Which of 11 crystals of three elements has a minimum direct gap of 1.3 eV, within 0.1 eV? We calculate the minimum direct gap for one candidate at a time, with PBEsol in VASP.

Earlier calculations give the formation energy of each candidate. The table lists them.

| candidate | structure | formation energy (eV/atom) |
|---|---|---|
| SiSn3O8 | C2/m | −1.9666 |
| ZnCdSe2 | P-4m2 | −0.5996 |
| KLaO2 | R-3m | −2.7264 |
| Mg2N2O7 | C2/m | −0.9758 |
| Mg3CdSe4 | P-43m | −1.0500 |
| CdPb3Te4 | R-3m | −0.3417 |
| MgZn2S3 | I-4m2 | −1.0033 |
| Ga5AsP4 | R3m | −0.3812 |
| ZnSnF6 | R-3 | −2.4267 |
| Sc3NO3 | R-3m | −3.0835 |
| Ba2Nb2O7 | Cmc2_1 | −3.0423 |

The choice follows a trend from earlier results for crystals of three elements: a higher formation energy mostly comes with a smaller minimum direct gap. First we calculate Mg2N2O7. We get 0.5 eV. This is too low. So we pick a crystal with a lower formation energy: SiSn3O8, with −1.9666 eV/atom. It gives 1.3 eV. This is the crystal we are looking for, so the search ends.